The aim is to find, among 8 crystals of space group R-3m, a crystal whose c-axis thermal expansion coefficient at 300 K is 4.56 ×10⁻⁶/K to within 1.00 ×10⁻⁶/K. Candidates were calculated one after another using PET-OMAD-S in UPET.

The table below gives, for each candidate, the bulk modulus obtained in earlier calculations.

\begin{tabular}{lr}
\hline
candidate & bulk modulus (GPa) \\
\hline
KYSe2 & 39 \\
NaYSe2 & 38 \\
InTlS2 & 53 \\
LiYSe2 & 43 \\
NaBiS2 & 42 \\
CoPdO2 & 224 \\
HfTaC2 & 268 \\
AlNi & 137 \\
\hline
\end{tabular}

Within crystals of space group R-3m, the bulk modulus and the c-axis thermal expansion coefficient at 300 K have mostly moved in opposite directions in earlier results, those with a higher bulk modulus having a smaller c-axis thermal expansion coefficient at 300 K. The next candidate is chosen accordingly.

Starting with NaYSe2, the result is 59.90 ×10⁻⁶/K.

The value lies above the target. HfTaC2, whose bulk modulus is higher at 268 GPa, is therefore calculated next and gives 3.53 ×10⁻⁶/K.

The value lies below the target. CoPdO2, whose bulk modulus is lower at 224 GPa, is therefore calculated next and gives 4.36 ×10⁻⁶/K.

Since the value is within the tolerance, this crystal is identified as the one sought, and no further candidates need to be examined.